The aim was to find the volume per atom that brings the pressure of Mo (bcc) to 0.6 GPa, within 0.2 GPa. The calculations used revPBE in the unnamed plane-wave code. The accessible settings are restricted to 14.695, 15.333, 15.892, 15.971, 16.058 and 17.888 Å³.

The initial run at 15.333 Å³ resulted in 10.7 GPa.

So far the result is too high. It is known that a smaller volume means a higher pressure. The search therefore moves to 16.058 Å³. There the value is −1.2 GPa.

The last two runs define a straight line that meets the target at roughly 15.948 Å³. The nearest setting we could use was 15.971 Å³, and it gave 0.0 GPa.

A straight line through the last two runs reaches the target at about 15.928 Å³. The nearest available setting is 15.892 Å³, which gave 0.6 GPa.

This lies within the tolerance of the target value. No further runs are needed.